# Reaching a target volume per atom in Si3Ge (P3m1) by varying the biaxial strain in the (0001) plane

We want the biaxial strain in the (0001) plane at which Si3Ge (P3m1) has a volume per atom of 22.103 Å³. A deviation of up to 0.090 Å³ is acceptable. The calculations use PBE in CP2K 2026.2. Runs are available only at -2.4, -1.2, 0, +1.2 and +2.4 %.

First run: at 0 %, the result is 21.195 Å³.

At this point the value is too low. A known fact helps here: stretching a crystal usually gives it more volume. It points the search toward +2.4 %. The value for +2.4 % is 22.088 Å³. This meets the target within the tolerance. The search took two runs.